Searching crystals of space group Pc for a wanted band gap

This entry follows a search among 9 crystals of space group Pc for a band gap of 1.62 eV, to within 0.06 eV. Each candidate was calculated in turn with PBEsol in GPAW.

Previous calculations already provide the formation energy for all candidates. They are collected in the table.

| candidate | formation energy (eV/atom) |
|---|---|
| Hg2BiSbAs2 | 0.077 |
| MgCdSeS | -0.956 |
| ZrSnS4 | -0.904 |
| KH2Br3O | -1.081 |
| HfTiSe4 | -1.056 |
| Ga3AlAs4 | -0.336 |
| TiSnS4 | -0.732 |
| As4SeS | 0.063 |
| AlGaCu2Te4 | -0.273 |

Within crystals of space group Pc, the formation energy and the band gap have mostly moved in opposite directions in earlier results: a higher formation energy, a smaller band gap. That helps decide where to look.

1. First in line is KH2Br3O. Its band gap is 2.39 eV.
2. Since the value is too high, the next candidate should have a higher formation energy. That is TiSnS4, at -0.732 eV/atom, and it yields 0.00 eV.
3. A linear estimate from the last two results points to a formation energy near -0.969 eV/atom. The closest remaining candidate is MgCdSeS, at -0.956 eV/atom, which yields 1.61 eV.

This crystal is the one we were looking for, so the search stops here.